# Setting the volume per atom of In2Ag2Te3Se (C2) through adjustment of the biaxial strain in the (001) plane

This section determines, by PBEsol calculations in VASP, the biaxial strain in the (001) plane that brings the volume per atom of In2Ag2Te3Se (C2) to 31.955 Å³ with a tolerance of 0.050 Å³. It should be borne in mind that the workflow permits runs at -2.4, -1.2, 0, +1.2 and +2.4 % alone.

Run one is made at +1.2 % and gives 31.792 Å³.

It is known that stretching a crystal usually gives it more volume. With the present value too low, the search therefore moves to +2.4 %, which returns 32.054 Å³.

No setting meets the tolerance. The target of 31.955 Å³ lies between the results for the neighbouring settings +1.2 % and +2.4 %, but neither is close enough. The nearer is +2.4 %, at 32.054 Å³. A straight line between the two results reaches the target at about +1.9 %.